For ZnSe (zinc blende), the strain along [001] under uniaxial stress giving a uniaxial stress of -0.671 GPa, with a tolerance of 0.100 GPa, was searched for. The calculations were carried out at the PBEsol level using the unnamed plane-wave code. Runs are available at -3, -1.5, +1.5 and +3 % only.

Initially, +3 % was used, and 1.579 GPa was obtained. A value that is too high has been obtained up to this point. Since more stretching needs more tensile stress, the setting -1.5 % is selected next, and the result is -0.716 GPa. The tolerance is met, and the search is concluded with two runs in total.